## Finding the pressure that gives Si3SnO8 (C2) a set lattice parameter c

At which pressure does the lattice parameter c of Si3SnO8 (C2) come to 6.893 Å? We accept results within 0.020 Å. The calculations use PBEsol in VASP. Only the following settings are possible for the runs: 0, 3, 6 and 9 GPa.

We begin with a run at 0 GPa. It gives 7.237 Å. The result was too high, so the setting had to change. From physics, pressure usually shortens the lattice parameters. This points to 6 GPa, which gave 6.777 Å. One of the runs at 0 GPa and 6 GPa is too high and one is too low. So we choose 3 GPa, between them. The result is 6.889 Å. That is close enough to the target of 6.893 Å. The search stops here. If we interpolate between the runs, the value would be exactly 6.893 Å at about 2.97 GPa.

Every run from the steps above appears in the table below, with the first run at the top.

```
pressure (GPa)  c (Å)
0               7.237
6               6.777
3               6.889
```